We want to find the strain along [010] under uniaxial stress at which SbSI (Pnma) has a volume per atom of 30.373 Å³, give or take 0.020 Å³. The runs use r2SCAN+D3(BJ) in VASP. Calculations are possible at -1.2, 0, +1.2 and +2.4 %, and at no other settings.

At -1.2 %, the first calculation comes out at 29.980 Å³. So far the value is too low, and stretching a crystal usually gives it more volume. That points to 0 % as the next setting, and it gives 30.118 Å³. A straight line through the last two runs reaches the target at about +2.2 %. The nearest available setting is +2.4 %, which gives 30.375 Å³. This is within the tolerance of the target, so the search stops here.